Among 12 crystals with the zinc-blende structure, one with a lattice parameter a of 5.9874 Å within 0.0700 Å is sought. LDA calculations in SIESTA treat one candidate at a time. Each candidate with its known mean atomic mass:

```json
[
  {"candidate": "FeN", "mean atomic mass (u)": 34.93},
  {"candidate": "NbC", "mean atomic mass (u)": 52.46},
  {"candidate": "AlN", "mean atomic mass (u)": 20.49},
  {"candidate": "CuI", "mean atomic mass (u)": 95.22},
  {"candidate": "AlAs", "mean atomic mass (u)": 50.95},
  {"candidate": "AlP", "mean atomic mass (u)": 28.98},
  {"candidate": "CdS", "mean atomic mass (u)": 72.23},
  {"candidate": "RuN", "mean atomic mass (u)": 57.54},
  {"candidate": "ZrC", "mean atomic mass (u)": 51.62},
  {"candidate": "InSi", "mean atomic mass (u)": 71.45},
  {"candidate": "TaGe", "mean atomic mass (u)": 126.79},
  {"candidate": "InBi", "mean atomic mass (u)": 161.90}
]
```

The candidates are crystals with the zinc-blende structure. Earlier results for crystals with the zinc-blende structure indicate that a higher mean atomic mass mostly comes with a larger lattice parameter a, and this guides which candidate is tried. AlAs comes first and gives 5.6573 Å. This is too low, so a crystal with a higher mean atomic mass is next: CdS, with 72.23 u. It gives 5.7754 Å. A linear estimate through the last two points gives a mean atomic mass of about 110.43 u, so CuI, at 95.22 u, is next. It yields 5.9232 Å. This matches the target of 5.9874 Å within the tolerance, so the crystal is the one looked for.